Finding the biaxial strain in the (110) plane that gives TiN (rock salt) a chosen Fermi velocity

Task: find the biaxial strain in the (110) plane that brings the Fermi velocity of TiN (rock salt) to 7.59 ×10⁵ m/s. The result may deviate by 0.02 ×10⁵ m/s. We compute with LAK in VASP. Before these calculations, the structures had been relaxed with PBEsol. Only the following settings can be computed: -1, 0, +1 and +2 %.

The search begins at +1 %. This gives 7.42 ×10⁵ m/s.

This is too low. One run does not show which way to go. A second run at +2 % gives 7.25 ×10⁵ m/s.

Draw a straight line through the last two points. It meets the target near 0.0 %. At 0 %, the closest setting, we get 7.59 ×10⁵ m/s.

This is within the tolerance. The search ends.

The next table gives each run from this solution in sequence.

```
strain (%)	mean Fermi velocity (×10⁵ m/s)
1	7.42
2	7.25
0	7.59
```